The task was to find, by calculation with GFN1-xTB in tblite 0.8.0, the biaxial strain in the (100) plane at which Si4Ge3Sn (Pm) has a density of 3.881 g/cm³ within 0.008 g/cm³. I should say that runs are possible at -1.5, -0.75, 0, +0.75 and +1.5 % and at nothing in between.

The first run was at 0 %, with a result of 3.926 g/cm³.

Up to now the value is too high. It is known that stretching a crystal usually lowers its density. Following that, the search moves on to +1.5 %, where the result is 3.843 g/cm³.

Drawing a straight line through the last two results puts the target at roughly +0.81 %. The closest setting I could use was +0.75 %, and it gave 3.885 g/cm³.

That meets the target within the tolerance, so there was no need to go further. In all, the search used three runs.

Here are all the runs described above, in the order I made them.

| strain (%) | density (g/cm³) |
|---|---|
| 0 | 3.926 |
| 1.5 | 3.843 |
| 0.75 | 3.885 |